# Adjustment of share of Mg replaced by Li to obtain a given mean nearest-neighbour distance in BaCaMg2Zn2 (Amm2)

At which share of Mg replaced by Li does the mean nearest-neighbour distance of BaCaMg2Zn2 (Amm2) come to 3.032 Å, within a tolerance of 0.002 Å? This is established through calculations with PBE using VASP 6.6.1. Only the settings 0, 25, 50, 75 and 100 % are accessible to calculation.

A first calculation is carried out at 100 % and returns 3.026 Å. Because the initial run employed an extreme setting and its result fell short of the target, the search can continue in one direction only. The setting 50 % is taken next and yields 3.057 Å. As the target falls between the results for 50 % and 100 %, the next calculation is performed at 75 %, an intermediate setting. It returns 3.032 Å. The target is thereby reached within the tolerance, and the search closes after three runs.